The question is which of 13 crystals that contain antimony has a transverse speed of sound of 3.05 km/s, within 0.09 km/s. I calculated the transverse speed of sound for one candidate at a time, with PET-OMat-S in UPET. Here is the mean nearest-neighbour distance of each candidate, taken from earlier calculations.

| candidate | structure | mean nearest-neighbour distance (Å) |
|---|---|---|
| AlIn2SbAs2 | Cm | 2.5943 |
| Ce2GaSb4As | Cmmm | 3.1386 |
| Ga7Sb3P4 | R3m | 2.4565 |
| AlIn7Sb2As6 | Pm | 2.6539 |
| B4SbAsP2 | R3m | 2.0167 |
| Ga4Sb2AsP | Pm | 2.4929 |
| GaIn2BSb4 | R3m | 2.5966 |
| Co2SbAsSe2 | P2_1 | 2.4238 |
| Pt7Sb | Fm-3m | 2.8425 |
| Al4SbAsP2 | Cm | 2.4326 |
| InNi2Sb | Immm | 2.7559 |
| K3ZnHg2Sb3 | R32 | 3.0688 |
| AlIn2Sb2P | I-4m2 | 2.6635 |

Among crystals that contain antimony, a larger mean nearest-neighbour distance mostly goes with a lower transverse speed of sound. That is what earlier results show. It guided my choice here.

Ce2GaSb4As came first. Its transverse speed of sound is 1.54 km/s.

That is too low. So the next candidate has a smaller mean nearest-neighbour distance: AlIn2Sb2P, at 2.6635 Å. It gives 2.26 km/s.

Joining the last two results with a straight line, the target falls at a mean nearest-neighbour distance of about 2.1422 Å. Of the remaining crystals, B4SbAsP2 is closest, at 2.0167 Å. It gives 4.98 km/s.

A straight line through the last two results puts the target at a mean nearest-neighbour distance of about 2.4756 Å. Ga4Sb2AsP comes nearest among those left, at 2.4929 Å. It gives 2.53 km/s.

The linear estimate from the last two results points to a mean nearest-neighbour distance near 2.3918 Å. The closest remaining candidate is Co2SbAsSe2, with 2.4238 Å. Its result is 3.09 km/s.

This is the one. The search among the crystals stops here.